## In-plane stress of ZrHfTi2O8 (I-4) as a function of biaxial strain in the (001) plane

At which biaxial strain in the (001) plane does the in-plane stress of ZrHfTi2O8 (I-4) reach 5.65 GPa, within 1.00 GPa? PBE calculations in GPAW are used to find out. The accessible settings are limited to -2.4, -1.2, +1.2 and +2.4 %.

A first calculation at -1.2 % returns -5.61 GPa. The search moves to +1.2 %, because the value is too low and more stretching needs more tensile stress. The result there is 5.14 GPa. This meets the target within the tolerance, which ends the search.